# Selection of crystals of space group Pm by effective electron mass

This entry searches 11 crystals of space group Pm for an effective electron mass of 0.307 mₑ, within 0.010 mₑ. Each candidate is calculated in turn with r2SCAN in VASP. The band gaps of the candidates come from earlier calculations. They are as follows.

<table>
<tr><th>candidate</th><th>band gap (eV)</th></tr>
<tr><td>Al2Ga3InN6</td><td>1.889</td></tr>
<tr><td>Sc3Al3Ga2N8</td><td>3.276</td></tr>
<tr><td>MgZn3Se3S</td><td>2.178</td></tr>
<tr><td>Mg3Zn3TeSe3S2</td><td>1.731</td></tr>
<tr><td>Cd10Te8SeS</td><td>0.761</td></tr>
<tr><td>LaYH2O4</td><td>4.428</td></tr>
<tr><td>Mg3Zn5Te8</td><td>2.069</td></tr>
<tr><td>YInO3</td><td>2.572</td></tr>
<tr><td>Zn2Cd2TeSeS2</td><td>0.641</td></tr>
<tr><td>AlIn7AsP7</td><td>1.068</td></tr>
<tr><td>Al4Ga2As3P3</td><td>1.618</td></tr>
</table>

Earlier results for crystals of space group Pm show that a larger band gap mostly goes with a larger effective electron mass. This guides the choice of candidates.

First candidate: LaYH2O4, with an effective electron mass of 0.587 mₑ. Too high. MgZn3Se3S is chosen next for its smaller band gap of 2.178 eV. The result is 0.160 mₑ. By a straight line through the last two results, the target lies at a band gap of about 2.953 eV. Among those not yet calculated, Sc3Al3Ga2N8 is closest, with 3.276 eV. Its result is 0.308 mₑ. That is close enough to 0.307 mₑ. This crystal is the one looked for.